Here 12 films that contain bromine are checked one at a time for an ionisation energy of 4.572 eV, to within 0.060 eV, using PBE in GPAW. We have the band gap for all candidates from earlier calculations. They are listed here.

| candidate | crystal structure | film | band gap (eV) |
|---|---|---|---|
| Ag2IBr(100) | P4/nmm | 4.3 Å | 1.95 |
| CuAgBr2(11-20) | R3m | 8.4 Å | 0.99 |
| NaBr(110) | rock salt | 4.3 Å | 3.93 |
| Cd3Br4F2(100) | I4/mmm | 4.1 Å | 1.56 |
| Na3BrCl2(11-20) | P-6m2 | 6.0 Å | 4.00 |
| CsKBr2(11-20) | R-3m | 5.0 Å | 4.09 |
| Mg2PBr(11-20) | R3m | 4.2 Å | 1.82 |
| Li2BrCl(110) | P4/mmm | 10.7 Å | 5.32 |
| CsGeBr2Cl(010) | Cm | 12.0 Å | 2.61 |
| K3BrCl2(11-20) | P-6m2 | 6.7 Å | 3.95 |
| MoSBr(001) | F-43m | 10.1 Å | 0.67 |
| WSBr(001) | F-43m | 15.1 Å | 0.58 |

Among films that contain bromine, a larger band gap has mostly gone with a higher ionisation energy in earlier results. That guides the choice here.

We start with CuAgBr2(11-20) and get 5.202 eV.

That is above the target. A crystal with a smaller band gap should help, so WSBr(001) (0.58 eV) is next, giving 4.577 eV.

This is the crystal we were looking for, so the search stops here.